Tuning the uniaxial stress of LiMg2 (P6_3/mmc) by strain along [0001] under uniaxial stress

At which strain along [0001] under uniaxial stress does the uniaxial stress of LiMg2 (P6_3/mmc) come to 1.29 GPa? The tolerance is 0.10 GPa. Runs are done with PBE in VASP 6.6.1. The choice is limited to -2, -1, +1 and +2 %. Runs at other settings are not possible.

Starting point: -2 %. Result: -1.20 GPa. More stretching needs more tensile stress. The value so far is too low. So +1 % is tried next. It gives 0.63 GPa. A straight line through the last two runs reaches the target at about +2.1 %. The nearest available setting is +2 %. It gives 1.28 GPa. This lies within the tolerance. The search ends.